# Picking one of the crystals of space group Fmmm that contain tungsten by its minimum optical phonon frequency

Task: which of 11 crystals of space group Fmmm that contain tungsten has a minimum optical phonon frequency of 53.3 cm⁻¹, within 1.0 cm⁻¹? We calculate the minimum optical phonon frequency with EAM in LAMMPS 22 Jul 2025, one candidate at a time.

We already know the bulk modulus of every candidate from earlier calculations:

```
candidate  bulk modulus (GPa)
TiW4                   243.84
AgW6                   255.70
Ti3W4                  187.97
TiW6                   260.51
W4Mo3                  294.65
Ta6W                   205.98
TaW6                   290.24
W6Mo                   304.74
TaW4                   282.84
WMo6                   271.62
AlW6                   223.74
```

Earlier results for crystals of space group Fmmm that contain tungsten show a pattern. Those with a higher bulk modulus mostly have a higher minimum optical phonon frequency. This guides our choice.

First we calculate TiW6. Its minimum optical phonon frequency is 44.4 cm⁻¹. The value is below the target. So the next crystal should have a higher bulk modulus. TaW6 has 290.24 GPa, and it gives 51.2 cm⁻¹. The linear estimate for the bulk modulus is about 299.42 GPa. No crystal left matches it exactly. W4Mo3 comes closest with 294.65 GPa and gives 58.0 cm⁻¹. The target was 53.3 cm⁻¹. Based on the results and the rule behind the search, the bulk modulus of the wanted crystal should lie between 290.24 GPa and 294.65 GPa. No candidate left to try has a bulk modulus there. The nearest value came from TaW6: 51.2 cm⁻¹.